Among 13 films that contain carbon, is there one whose work function comes to 3.221 eV, within 0.070 eV? The work function of each candidate is worked out in turn, using r2SCAN in VASP 6.6.1.

The mean nearest-neighbour distance of every candidate is known from earlier calculations and is listed here.

```
candidate,crystal structure,film,mean nearest-neighbour distance (Å)
ZrHf2CN2(110),I4mm,6.8 Å,2.22
LaC2(001),I4/mmm,13.1 Å,1.71
Ta2MoCN2(010),Amm2,4.5 Å,1.98
Ta2NbC3(001),Cmcm,8.9 Å,2.13
Hf2TiC3(10-10),P-3m1,5.5 Å,2.07
Mo2SiC(100),Pmn2_1,7.5 Å,2.12
Nb2VCN2(001),I4/mmm,20.0 Å,2.09
Si2GeC5(010),Cm,4.5 Å,1.64
Nb2CN(100),Imm2,7.4 Å,2.13
Zn2C(001),P4_2/mnm,8.2 Å,1.96
Nb2C(100),Pnma,10.9 Å,2.15
Hf4NbC3N2(010),Imm2,9.0 Å,2.18
ZrTi2CN2(110),I4/mmm,6.6 Å,2.10
```

Among films that contain carbon, a larger mean nearest-neighbour distance has usually gone together with a smaller work function. That pattern steers the search. First up is Ta2NbC3(001): its work function comes out at 3.494 eV. To bring the value down, the next choice has a larger mean nearest-neighbour distance: Hf4NbC3N2(010), at 2.18 Å, giving 2.914 eV. From the last two results, the linear estimate is a mean nearest-neighbour distance of about 2.15 Å. Nb2C(100) comes nearest among those not yet tried, with 2.15 Å, and gives 3.261 eV. This is the crystal being sought, so the search ends here.